Question for this entry: at which share of S replaced by Se does the mean nearest-neighbour distance of S (Pm-3m) come to 2.65 Å (within 0.02 Å)? I answer it with LDA runs in GPAW 26.7.0. Runs are possible at 0, 25, 50, 75 and 100 % and at no other setting.

Starting at 75 %, I get 2.71 Å. Above target. One run is not enough to choose a direction, so next is 100 %, giving 2.77 Å. The linear estimate from the last two runs is about 50 %. I used 50 %, the closest setting, and got 2.61 Å. No setting hits the target. 50 % and 75 % are neighbours, and 2.65 Å lies between their results, but neither is within tolerance. The closest is 50 % with 2.61 Å. A straight line between the two reaches 2.65 Å at about 60 %.